Question: which of 10 crystals that contain zinc has a minimum direct gap of 2.72 eV, within 0.09 eV? The minimum direct gap is calculated for one candidate at a time with LAK in VASP 6.6.1. The crystal structures had been relaxed with PBEsol before these calculations.

For guidance, the table gives the already known mean atomic mass of every candidate.

| candidate | structure | mean atomic mass (u) |
|---|---|---|
| MgZnO2 | P-4m2 | 30 |
| ZnCd2Te3 | Cmc2_1 | 112 |
| Zn3CdO4 | P3m1 | 47 |
| Zn4TeSe2S | Pm | 72 |
| Zn2SeS | R3m | 60 |
| Zn3Hg3SeS5 | P3m1 | 86 |
| ZnCdHgSe3 | Imm2 | 103 |
| Mg2Zn3O5 | R3m | 32 |
| ZnBeSe2 | P3m1 | 58 |
| MgZnSn2O6 | R3 | 42 |

For crystals that contain zinc, earlier results link a higher mean atomic mass to a smaller minimum direct gap in most cases. The choice of candidates follows that trend.

Starting with Zn3Hg3SeS5 gives a minimum direct gap of 0.29 eV.

Since the result falls short, MgZnO2 is chosen for its lower mean atomic mass of 30 u. Result: 2.71 eV.

This is the crystal the search was looking for, so it ends here.